Problem: at which thickness of a film with (110) faces does the minimum direct gap of InN (zinc blende) reach 0.74 eV, within 0.01 eV? We answer this with calculations using PBEsol in Quantum ESPRESSO 7.5. The allowed settings are 5.3, 7.1, 8.8 and 10.6 Å, and no others.

A first calculation at 7.1 Å yields 0.65 eV. We are below the target. To find the direction, we make a second run at 8.8 Å. It yields 0.50 eV. The direction was wrong. We switch to the other side and try 5.3 Å. This gives 0.74 eV. The tolerance is met. The search took three runs.